For TaAlO4 (I4_1md), the biaxial strain in the (001) plane is varied until the volume per atom comes to 10.809 Å³ within 0.030 Å³. Runs use UPET with PET-OMat-S. The available settings are -1.5, 0, +1.5 and +3 %. Runs at other settings are not possible.

At −1.5 %, the first calculation gives 10.378 Å³. The value is too low, and stretching a crystal usually gives it more volume. The next setting is therefore 0 %, with a result of 10.590 Å³. From a straight line through the last two results, the target lies near +1.5 %. At +1.5 %, the closest available setting, the result is 10.808 Å³. The tolerance is met, which completes the search after three runs.